For GeSb2Te4 (single layer), the biaxial strain in its plane is to be found at which the band gap equals 0.20 eV within 0.01 eV. Runs are made with PBE in CP2K 2026.2. Runs are limited to the following settings: -2, -1, 0 and +1 %.

Starting at 0 %, the calculation yields 0.30 eV. Too high a value is obtained, and with one run alone the direction cannot be judged. A second run at -2 % gives 0.49 eV. On a straight line through the last two results the target lies near +1.1 %. This is approximated by +1 %, which gives 0.21 eV. The tolerance is met, and no further runs are needed. In all, three runs were made.